For ZnTe (zinc blende), the volume per atom depends on the share of Te replaced by S. The aim is to find the setting that gives 22.12 Å³ within a tolerance of 0.50 Å³, and PBE calculations in the unnamed code are used for this. The settings at which a calculation may be performed are restricted to 0, 25, 50, 75 and 100 %.

The first run, at 25 %, gives 26.97 Å³.

The value exceeds the target, but one run does not show which way to go. A further run at 75 % is made, and 22.34 Å³ is obtained.

This is within the tolerance, and the search is ended.